Finding a suitable effective hole mass among crystals of space group P3m1

This example searches 10 crystals of space group P3m1 for an effective hole mass of 0.37 mₑ, within 0.05 mₑ. Using GPAW with LDA, we calculate the candidates one by one. Before these calculations, the structures had been relaxed with another method, r2SCAN.

We begin with what is already known. Earlier calculations provide the minimum direct gap for every candidate, and these values are collected here.

```
candidate   minimum direct gap (eV)
TiSiC2                         1.01
YAlN2                          2.43
YAlP2                          1.50
MgZnSeS                        1.60
ZnCdSeS                        0.54
Si4GeC5                        2.96
Si4SnC5                        2.31
Si3SnO8                        3.15
ZnPb3Se2S2                     1.51
YAlAs2                         1.18
```

Among crystals of space group P3m1, earlier results show a general pattern: where the minimum direct gap is larger, the effective hole mass is mostly larger as well. This helps guide the search. The search starts with ZnCdSeS, which gives 0.25 mₑ. Below the target: a larger minimum direct gap is needed, and YAlAs2, at 1.18 eV, gives 1.24 mₑ. Too high. TiSiC2, with a smaller minimum direct gap of 1.01 eV, comes next. It yields 0.37 mₑ. This matches the target within the tolerance, so this crystal is the one we were looking for.